## Looking among crystals that contain nickel for a given entropy at 298 K

The question is which of 13 crystals that contain nickel has an entropy at 298 K of 35.79 J/(K·mol of atoms), within 0.40 J/(K·mol of atoms). We calculate the entropy at 298 K one candidate at a time, with PBEsol in VASP. Each candidate's mean atomic mass is known in advance. Here they are.

| candidate | mean atomic mass (u) |
|---|---|
| NiRh3 (P-6m2) | 91.9 |
| YScNi2Bi2 (P-4m2) | 111.5 |
| Ga3NiRu2 (P-3m1) | 78.3 |
| HfNiGe (half-Heusler) | 103.3 |
| Ni3Se2 (R32) | 66.8 |
| NbAlNi2 (Heusler) | 59.3 |
| NbGaNi2 (Heusler) | 70.0 |
| NiCu (R-3m) | 61.1 |
| Al2NiCu (R3m) | 44.1 |
| SrNi2Ge2 (I4/mmm) | 70.1 |
| InNi (P6/mmm) | 86.8 |
| ScNi2Si2 (I4/mmm) | 43.7 |
| Al2Ni (P-3m1) | 37.6 |

For crystals that contain nickel, earlier results suggest that where the mean atomic mass is higher, the entropy at 298 K is mostly higher as well. That points us toward the next candidate.

The search begins with NiCu, whose entropy at 298 K turns out to be 28.79 J/(K·mol of atoms). We are below the target, so we move to a higher mean atomic mass and take HfNiGe (103.3 u). The result is 30.41 J/(K·mol of atoms). Since the value is too low, we pick a candidate with a higher mean atomic mass. That is YScNi2Bi2, at 111.5 u, which yields 35.66 J/(K·mol of atoms). With this crystal the target of 35.79 J/(K·mol of atoms) is met, and the search ends after three runs.